### Screening crystals of three elements by maximum zone-centre phonon frequency without LO shift

We searched 14 crystals of three elements for a maximum zone-centre phonon frequency without LO shift of 280.85 cm⁻¹ within 30.00 cm⁻¹, running LDA in SIESTA on one candidate at a time.

Below is the mean atomic mass of each candidate, which was known before the search.

```
candidate         structure  mean atomic mass (u)
GaAgSe2               I-42d                    84
LiYCu4                F-43m                    58
CaHfN2                 R-3m                    62
LiYO2              P6_3/mmc                    32
ZnSnO2               P4/nmm                    54
KCd4P3                 R-3m                    73
TaAgO3     cubic perovskite                    67
Al2TeSe               P-6m2                    65
SrAgO2               P4/mmm                    57
Mg3H3N                Pm-3m                    13
CuAgN                 P-6m2                    62
B2SbN                 P-6m2                    39
Ta2CuW               P4/mmm                   152
GaInS2               P6_3mc                    62
```

In earlier results for crystals of three elements, the maximum zone-centre phonon frequency without LO shift was mostly lower when the mean atomic mass was higher. The candidates were chosen with this in mind. The search began with Ta2CuW, at 204.70 cm⁻¹. The value fell short of the target, so we moved to a lower mean atomic mass and took GaAgSe2 (84 u), which gave 249.81 cm⁻¹. From a straight line through the two latest results, the target lay near a mean atomic mass of 37 u. We took B2SbN, at 39 u, and obtained 1086.77 cm⁻¹. The linear estimate pointed to a mean atomic mass of about 82 u. Among the remaining candidates, KCd4P3 was nearest with 73 u, and it gave 285.99 cm⁻¹. This was the crystal being looked for, and the search ended there.